The question is which of 14 crystals that contain iodine has a refractive index of 1.86, within 0.03. Candidates were calculated one after another with PBEsol using VASP.

The minimum direct gap of each candidate, as known from earlier calculations, is listed in the following table.

```
candidate             minimum direct gap (eV)
Na2AgI3 (P-3m1)                           2.4
LiI (rock salt)                           4.4
NaAgIBr (R3m)                             1.9
SrICl (half-Heusler)                      4.1
NaIO4 (I4_1/a)                            1.8
MgScS2I (I-4m2)                           2.1
CsI (rock salt)                           3.9
LaIO (P4/nmm)                             3.2
MgAlSe2I (P2/m)                           1.4
Tl3IBr2 (P-6m2)                           1.6
Hg2IF (I4mm)                              2.6
RbI (rock salt)                           3.8
NaIO2F2 (Cmcm)                            4.3
Li2HIO (Pnma)                             4.4
```

For crystals that contain iodine, earlier results indicate that the refractive index is mostly lower where the minimum direct gap is larger. This was taken into account when the candidates were chosen.

The search was begun with Na2AgI3, for which 2.11 was obtained. This result is too high, so a candidate with a larger minimum direct gap was taken next: LaIO, with a minimum direct gap of 3.2 eV. It gave 2.22. Against the rule of thumb, LaIO led away from the target. The minimum direct gap is thus not the sole factor, and further candidates were considered. A crystal with a larger minimum direct gap was needed after this high value, and Li2HIO, at 4.4 eV, was calculated, giving 1.70. The two most recent results, joined by a straight line, point to a minimum direct gap of roughly 4.0 eV. SrICl, with 4.1 eV, is the nearest remaining candidate, and its calculation gave 1.87. This crystal is thus the one that was looked for, and no further candidates were calculated.